The goal is a volume per atom of 37.9 Å³ for CdTe (zinc blende), within 0.1 Å³. We change the biaxial strain in the plane normal to [111] and calculate the volume per atom with PBE, using the unnamed plane-wave code. You can run the calculation at -0.98, -0.37, 0 and +3.45 %, but at no other setting.

First we calculate at 0 %. This gives 36.2 Å³. The current value is too low. Because stretching a crystal usually gives it more volume, the next setting is +3.45 %. This run gives 37.8 Å³. This is close enough to 37.9 Å³. We stop after two runs.